We search among 8 crystals of space group Pm that contain nitrogen for one with a volume per atom of 10.651 Å³ within 0.100 Å³, computing one candidate at a time with PBEsol in VASP 6.6.1. Each candidate comes with a known mean atomic mass, as listed here:

| candidate | mean atomic mass (u) |
|---|---|
| Ga5In3N8 | 50 |
| Ta2VCN2 | 75 |
| In6As4PN | 86 |
| Si2GeN4 | 26 |
| Zn6WMoN8 | 49 |
| Si3CN4 | 19 |
| GaB2AsN4 | 28 |
| ZrHfTi4N6 | 45 |

For crystals of space group Pm that contain nitrogen, earlier results link a higher mean atomic mass with a larger volume per atom in most cases. The next choice relies on this.

We begin with In6As4PN and find 25.189 Å³.

To lower the result, we pick Si3CN4, whose mean atomic mass is lower at 19 u. The calculation gives 10.631 Å³.

That is within the tolerance, so the search has found its crystal.